Among 9 films that contain zinc, I look for an ionisation energy of 5.956 eV within 0.050 eV. Each candidate is calculated in turn with LDA in SIESTA. From earlier calculations, I have the following values of mean nearest-neighbour distance for the candidates.

| candidate | crystal structure | film | mean nearest-neighbour distance (Å) |
|---|---|---|---|
| ZnTe(110) | zinc blende | 10.9 Å | 2.5920 |
| ZnSnN2(11-20) | R3m | 6.8 Å | 1.9645 |
| MgZnSe2(10-10) | P6_3mc | 10.8 Å | 2.4331 |
| BaZnAsF(100) | P4/nmm | 4.2 Å | 2.4788 |
| ZnO(10-10) | wurtzite | 5.6 Å | 1.8679 |
| ZnF2(001) | rutile | 4.7 Å | 1.8628 |
| ZnHg2Te2Se(100) | Imm2 | 4.4 Å | 2.5870 |
| ZnHgTeSe(11-20) | P3m1 | 4.3 Å | 2.4901 |
| Zn3Hg2F10(001) | – | 8 Å, Hg at the surface | 1.9983 |

I guide the selection by a trend seen in earlier results for films that contain zinc: a larger mean nearest-neighbour distance mostly comes with a lower ionisation energy.

For the first candidate, ZnSnN2(11-20), the calculation gives 5.375 eV.

Since the value is too low, the next candidate should have a smaller mean nearest-neighbour distance. I take ZnF2(001) (1.8628 Å), which yields 7.740 eV.

With the result above the target, I move to ZnO(10-10), whose mean nearest-neighbour distance of 1.8679 Å is larger. The calculation gives 6.284 eV.

I conclude the search after three runs without finding the wanted crystal. The search rule, together with the computed values, places the required mean nearest-neighbour distance between 1.8679 Å and 1.9645 Å, and none of the candidates not yet tried lies there. Of all results, the value for ZnO(10-10), 6.284 eV, came closest.